## Adjusting the share of Ga replaced by La to reach a target volume per atom in GaAgO2 (R-3m)

At which share of Ga replaced by La does the volume per atom of GaAgO2 (R-3m) reach 19.16 Å³? We allow a tolerance of 0.40 Å³ and find the answer with HSE06 calculations in the unnamed plane-wave code. Before we look for an answer, keep in mind that calculations can only be run at a fixed set of settings, namely 0, 33.3, 66.7 and 100 %.

Our first calculation is at 33.3 %, and the result is 14.04 Å³. So far the value is too low. To learn which way to move, we need a second point, and we take it at 66.7 %. The result is 16.65 Å³.

The last two runs define a straight line, and that line reaches the target near 99 %. The closest setting on offer is 100 %. It gives 19.43 Å³. We have reached 19.16 Å³ within the tolerance, and the search ends here.